## A target band gap among crystals that contain cadmium

Goal: find, among 13 crystals that contain cadmium, a crystal whose band gap is 1.916 eV within 0.080 eV. Calculations use PW91 in GPAW 26.7.0, one candidate at a time. For the structures, a prior r2SCAN relaxation was used. Already available for every candidate is the mean atomic mass, listed here.

| candidate | mean atomic mass (u) |
|---|---|
| Cd7Sn (P4/mmm) | 113.20 |
| CaMg2CdO4 (Cm) | 33.14 |
| CdSiBi2 (I-42d) | 139.61 |
| Mg2Zn2Cd4Te5Se3 (Pm) | 94.00 |
| CdGeAs2 (I-42d) | 83.72 |
| CdHgS2 (Pmn2_1) | 94.28 |
| CaMg2CdS4 (Cm) | 41.17 |
| ZnCd3Te4 (Cm) | 114.13 |
| Zn2Cd2HgTe5 (Cm) | 119.42 |
| Zn2CdHg2Te5 (Imm2) | 128.23 |
| Cd4Te3Se (P3m1) | 113.93 |
| CaMg2CdSe4 (Cm) | 64.62 |
| Cd4TeSeS2 (Cm) | 90.04 |

Among crystals that contain cadmium, a higher mean atomic mass has mostly gone with a smaller band gap in earlier results, so the choice is made with that in mind. ZnCd3Te4 is calculated first and gives 0.677 eV. Since this falls short, a candidate with a lower mean atomic mass is chosen: CaMg2CdSe4 (64.62 u), which returns 1.932 eV. Found it. This crystal meets the tolerance after two runs.